Among 13 crystals that contain oxygen, the goal is an effective electron mass of 0.72 mₑ, within 0.02 mₑ. Candidates are calculated individually with PBE+D3 using CP2K 2026.2.

Earlier calculations give the band gap for every candidate, listed below.

```
candidate   structure  band gap (eV)
SnPbO2           P4mm           0.72
LiAs2HO6          R32           0.45
Li2AlGaO4        C2/m           4.61
MgGeO3           Pnma           2.54
BaGeO3            R32           0.62
PbO              Pbcm           1.88
La2LuAlO6        C2/m           3.72
SO3              R-3c           1.56
SrBiSbO6         P312           1.43
CO2              Fddd           5.30
SrCaO2          P-6m2           3.08
AlPO4             I-4           5.84
MgZn2Cd3O6         Cm           0.33
```

Among crystals that contain oxygen, the earlier results show a trend: a larger band gap mostly comes with a larger effective electron mass. This tells us where to look. Starting with SrBiSbO6, the calculated effective electron mass is 0.41 mₑ. Too low, so the next choice is La2LuAlO6, whose band gap is larger at 3.72 eV. The result is 0.84 mₑ. Drawing a straight line through the last two points, the target corresponds to a band gap near 3.08 eV. The nearest remaining crystal is SrCaO2 (3.08 eV), which gives 0.73 mₑ. This crystal matches the target within tolerance, which ends the search.